For InP (zinc blende), the strain along [111] under uniaxial stress is sought at which the maximum zone-centre phonon frequency without LO shift equals 340.9 cm⁻¹ within a tolerance of 0.6 cm⁻¹. The maximum zone-centre phonon frequency without LO shift is calculated with GFN1-xTB using tblite. Calculations are available only at -2, -1, 0, +1 and +2 %.

Starting at +1 %, the calculation gives 331.3 cm⁻¹. The value is too low, and one run alone does not indicate the direction of change. A second run at +2 % is therefore made, giving 329.5 cm⁻¹. Since the previous step took the result further from the target, a setting on the other side is tried next. At 0 %, the result is 332.7 cm⁻¹. The direction of the last step was correct, but its size was not sufficient. A run further on, at −2 %, yields 341.1 cm⁻¹. This is within the tolerance of the target, and the search ends here. By interpolation between the runs, the exact target of 340.9 cm⁻¹ would correspond to about −1.95 %.